## On the strain along [001] under uniaxial stress at which LaYAl2O6 (P4/mmm) attains a set mean nearest-neighbour distance

Target: a mean nearest-neighbour distance of 2.0206 Å for LaYAl2O6 (P4/mmm), within 0.0005 Å, reached by adjusting the strain along [001] under uniaxial stress. Each run is a PBEsol calculation in SIESTA. Calculations are possible at -1.6, -0.8, 0, +0.8 and +1.6 % and at no other setting.

The first run is made at −0.8 %. Result: 2.0134 Å. The value so far is too low. Since stretching a crystal usually moves its atoms apart, 0 % was run next. It gave 2.0183 Å. Not far enough yet. Continuing in the same direction, the run at +0.8 % gives 2.0206 Å. The target of 2.0206 Å is met within the tolerance. The search is complete after three runs.